Finding the pressure that gives NiAuSi4 (P4/mmm) the wanted lattice parameter a

We looked for the pressure at which the lattice parameter a of NiAuSi4 (P4/mmm) comes to 3.88 Å, give or take 0.01 Å. All runs were done with PBE in CP2K. Runs exist for 0, 1.5, 3, 4.5 and 6 GPa and for no other settings.

Starting at 0 GPa, we get 3.92 Å.

The value so far is too high. Since pressure usually shortens the lattice parameters, the next setting to try is 1.5 GPa, which gives 3.90 Å.

Going by a straight line through the last two runs, the target should be at about 3.0 GPa. Running at the nearest setting, 3 GPa, gives 3.88 Å.

It is within the tolerance, so the search is done after three runs.

The table below lists every run from the text above, from first to last.

```
pressure (GPa)  a (Å)
0                3.92
1.5              3.90
3                3.88
```